The target was an ionisation energy of 5.55 eV, within 0.10 eV, among 12 films with (010) faces. Each candidate was calculated separately with PBE in VASP 6.6.1.

Values of the mean nearest-neighbour distance, taken from earlier calculations, were available for all candidates and are listed below.

| candidate | crystal structure | film | mean nearest-neighbour distance (Å) |
|---|---|---|---|
| AlIn2SbP2(010) | Imm2 | 8.6 Å | 2.5418 |
| In3AsP2(010) | Imm2 | 12.8 Å | 2.5796 |
| Cd3TeSeS(010) | Imm2 | 4.4 Å | 2.5861 |
| NbBiO4(010) | P2/c | 5.7 Å | 1.9587 |
| Bi4AsTe4I(010) | C2/m | 8.7 Å | 2.9103 |
| AlGa5P6(010) | Cm | 5.8 Å | 2.3599 |
| NbVO5(010) | Cm | 3.7 Å | 1.7472 |
| ZrWN2O2(010) | Pc | 15.3 Å | 1.9371 |
| ScGaN2(010) | Pmmn | 4.5 Å | 2.1434 |
| ZrHf3O8(010) | Immm | 6.9 Å | 1.9957 |
| ZrHfO4(010) | Pc | 10.6 Å | 2.0213 |
| Al2Ga2AsP3(010) | Cm | 5.9 Å | 2.3645 |

Since earlier results for films with (010) faces had mostly paired a larger mean nearest-neighbour distance with a lower ionisation energy, this relation was used to pick the next candidate. The first candidate, ZrWN2O2(010), gave an ionisation energy of 6.60 eV. Since the value was above the target, the search moved to a larger mean nearest-neighbour distance with AlGa5P6(010), at 2.3599 Å, which gave 5.52 eV. This was the crystal that had been looked for, and the search ended.